The goal here is to find, among 12 crystals of space group R3 that contain oxygen, a crystal with a Debye temperature of 413.7 K, within 9.0 K. Each candidate is calculated separately with MACE-MPA-0 in MACE 0.3.16.

For every candidate, the mean atomic mass is already known. It is given in the following table.

\begin{tabular}{lr}
\hline
candidate & mean atomic mass (u) \\
\hline
ScGaBi2O6 & 62.9 \\
Al2SiSnO6 & 29.7 \\
Mn2CdSnO6 & 43.7 \\
AlGa4In3O12 & 42.1 \\
Na3PH6O7 & 12.8 \\
GaCuSn2O6 & 46.7 \\
ZnSiBi2O6 & 60.7 \\
LiTaNbAgO6 & 48.5 \\
MgZr2ZnO6 & 36.8 \\
Mg2HfSiO6 & 35.1 \\
MgTiZnSnO6 & 35.2 \\
LiAgIr2O6 & 59.5 \\
\hline
\end{tabular}

For crystals of space group R3 that contain oxygen, a higher mean atomic mass has mostly gone together with a lower Debye temperature in earlier results, and this helps us decide which candidate to try.

For AlGa4In3O12, the first candidate, the calculated Debye temperature is 513.9 K. The value lies above the target. We therefore choose a crystal with a higher mean atomic mass, namely LiAgIr2O6 (59.5 u), which gives 368.4 K. Drawing a straight line through the previous two points, the target should be near a mean atomic mass of 54.1 u. The nearest remaining candidate is LiTaNbAgO6, at 48.5 u, which gives 394.9 K. From a linear estimate, a mean atomic mass of about 40.7 u should hit the target. Of the remaining crystals, Mn2CdSnO6 is closest at 43.7 u, and its result is 408.2 K. This crystal is the one we were looking for, so the search ends after four runs.